Target: an ionisation energy of 3.8 eV, within 0.1 eV. Candidates: 11 films that contain strontium. Each is calculated in turn with PBEsol, using the unnamed plane-wave code.

The band gap of each candidate is known from earlier calculations and listed below.

| candidate | crystal structure | film | band gap (eV) |
|---|---|---|---|
| Sr2MgSb2(100) | Cmc2_1 | 9.5 Å | 0.63 |
| SrN6(010) | Fddd | 5.7 Å | 3.84 |
| SrCaO4(100) | I422 | 9.7 Å | 2.44 |
| Sr2SeO3(100) | – | 10 Å, Se at the surface | 1.38 |
| SrAlGaSe4(101) | P4/nbm | 4.8 Å | 2.29 |
| SrCaZn4P4(010) | C2/m | 4.0 Å | 1.61 |
| SrB2C2(100) | I4/mcm | 10.8 Å | 1.16 |
| Sr4Ca6S5F10(11-20) | – | 10 Å, Sr at the surface | 2.82 |
| Sr2ZrHfO6(100) | I4/m | 11.5 Å | 3.90 |
| Sr2SnO4(110) | Cmce | 5.2 Å | 2.24 |
| SrSO3(010) | P2_1/m | 15.7 Å | 3.91 |

Guide: among films that contain strontium, earlier results link a larger band gap with a higher ionisation energy in most cases. The search starts with Sr2SnO4(110), which gives 4.5 eV. The result is above the target. A smaller band gap is needed, so SrB2C2(100) (1.16 eV) comes next and gives 4.7 eV. SrB2C2(100) moved the result away from the target, against the rule of thumb. So band gap is not all that counts. The search continues. Since the value is too high, the next candidate has a smaller band gap: Sr2MgSb2(100), with 0.63 eV. Result: 3.7 eV. That is the crystal we were looking for, found after three runs.